Task: among 12 crystals that contain sodium, find one with a maximum zone-centre phonon frequency without LO shift of 410.78 cm⁻¹, within 30.00 cm⁻¹. Each candidate is calculated separately with PBEsol in SIESTA 5.4.2.

Known from earlier calculations, the mean nearest-neighbour distance of each candidate is given in the following table.

| candidate | mean nearest-neighbour distance (Å) |
|---|---|
| NaCSN (R3m) | 1.6564 |
| Na2PdF6 (Fm-3m) | 2.0983 |
| Na3AsSe4 (I-43m) | 2.6238 |
| NaLi2Pb (Heusler) | 3.0170 |
| NaNbS3 (R3c) | 2.3999 |
| KNaNbBiO6 (Pmmm) | 2.1719 |
| NaGe2 (CdI2 type) | 2.7005 |
| Na3PSe4 (I-43m) | 2.5279 |
| KNaTaNbO6 (Pmmm) | 2.1453 |
| Na3BiSe4 (I-43m) | 2.8245 |
| Na2MgF4 (I4/mmm) | 2.0235 |
| Na3SbSe4 (I-43m) | 2.7273 |

In earlier results for crystals that contain sodium, crystals with a larger mean nearest-neighbour distance mostly show a lower maximum zone-centre phonon frequency without LO shift. That is the rule used here to select candidates.

1. Starting with KNaTaNbO6, the result is 902.42 cm⁻¹.
2. Too high. A larger mean nearest-neighbour distance is needed, so Na3PSe4 (2.5279 Å) is next, giving 399.05 cm⁻¹.

Since the result lies within the tolerance, the search is over and this crystal is the one sought.